To find a crystal among 10 crystals of space group P-1 that contain oxygen with a volume per atom of 11.9 Å³ (within 0.3 Å³), candidates were calculated one after another at the MACE-MPA-0+D3(BJ) level using MACE 0.3.16.

Each candidate's mean atomic mass, known in advance, is listed below.

```
candidate,mean atomic mass (u)
LiMnO2,23
In2Ge4O11,41
Ba2LaRuO6,61
Ga2Ge4O11,36
Al2Ge4O11,31
CsKTl2O2,102
H5SeC9ClO,14
CaAl2Ga2O7,29
NaBH8O7,9
TeH5C9ClO,17
```

Since earlier results for crystals of space group P-1 that contain oxygen show that a higher mean atomic mass mostly goes with a larger volume per atom, the candidates are chosen with this in mind.

The search starts with TeH5C9ClO, which yields a volume per atom of 12.6 Å³. With the result above the target, we turned to H5SeC9ClO, whose mean atomic mass of 14 u is lower, and found 12.0 Å³. This matches the target of 11.9 Å³ within the tolerance, so this crystal is the one in question.